Among 9 crystals that contain indium, we search for one with a maximum zone-centre phonon frequency without LO shift of 599 cm⁻¹, within 10 cm⁻¹. Candidates are calculated one at a time with PBE in the unnamed plane-wave code.

Each candidate's bulk modulus, as obtained in earlier calculations, is given in the table.

| candidate | structure | bulk modulus (GPa) |
|---|---|---|
| In3AsP2 | I-4m2 | 54.62 |
| Sc4InN5 | C2/m | 189.82 |
| In3BN4 | Cmc2_1 | 144.61 |
| Al4In4Sb3AsP4 | R3m | 55.36 |
| Ga3In2N5 | C2 | 149.13 |
| In4SbAsP2 | Pm | 48.78 |
| ScInO3 | R32 | 162.57 |
| GaInN2 | P-4m2 | 143.40 |
| In2CdO4 | spinel | 125.97 |

Among crystals that contain indium, a higher bulk modulus has mostly gone with a higher maximum zone-centre phonon frequency without LO shift in earlier results. The search uses this as a guide. First, Al4In4Sb3AsP4 is calculated: 405 cm⁻¹. The value is below the target. A candidate with a higher bulk modulus, In2CdO4 at 125.97 GPa, gives 559 cm⁻¹. By a straight line through the two latest results, the target lies near a bulk modulus of 144.31 GPa. In3BN4, at 144.61 GPa, is nearest and gives 706 cm⁻¹. Linear estimation from the last two results suggests a bulk modulus near 131.04 GPa. Among the remaining crystals, GaInN2 with 143.40 GPa is closest and gives 590 cm⁻¹. The result is within tolerance, and the search ends with this crystal after four runs.